Calculations with PBEsol+D3(BJ) in PySCF are used to find the biaxial strain in the (0001) plane at which LiF (wurtzite) has a minimum direct gap of 7.423 eV, to within 0.020 eV. Relaxation of the structures had been carried out beforehand with PBEsol. No settings other than -2, -1, 0, +1 and +2 % were considered in the runs.

A first run at 0 % gives 7.508 eV.

This is too high, and the direction of the required change is not known from one run, so a second run is made at +2 %. It gives 7.364 eV.

A linear estimate from the last two runs places the target at about +1.2 %, so the nearest available setting, +1 %, is used. It gives 7.428 eV.

This is within the tolerance, and the search is ended.